The search is for a crystal among 8 crystals that contain silicon whose density of states near the Fermi level is 0.277 states/eV per atom within 0.008 states/eV per atom. Calculations with r2SCAN+rVV10 in VASP are done for one candidate at a time. Geometries were taken from a previous relaxation with rVV10. For each candidate, the mean atomic mass is already available:

```
candidate          mean atomic mass (u)
SiSnTe (P4/nmm)                      91
SiC (rock salt)                      20
Si3SnPbC3 (P3m1)                     56
SiSn4C3 (Pmm2)                       67
Si4Ge2PbC3 (P3m1)                    50
Si3Ge2SnC2 (P3m1)                    47
Si3Ge2PbC2 (P3m1)                    58
SiC (P3m1)                           20
```

Among crystals that contain silicon, mean atomic mass and density of states near the Fermi level mostly rise together according to earlier results. This trend was used to pick the next candidate.

1. The first candidate is Si4Ge2PbC3, for which a density of states near the Fermi level of 0.152 states/eV per atom is obtained.
2. To bring the result up, SiSn4C3 was tried, having a higher mean atomic mass of 67 u. It gives 0.346 states/eV per atom.
3. A linear estimate from the last two results places the target near a mean atomic mass of 61 u. The closest remaining candidate is Si3Ge2PbC2, at 58 u, which gives 0.157 states/eV per atom.

No crystal meeting the criterion was identified in three runs. The required mean atomic mass is estimated to lie between 58 u and 67 u, judging from the results obtained and the rule followed in the search. None of the candidates not yet computed has a value in that range. The best result was recorded for SiSn4C3: 0.346 states/eV per atom.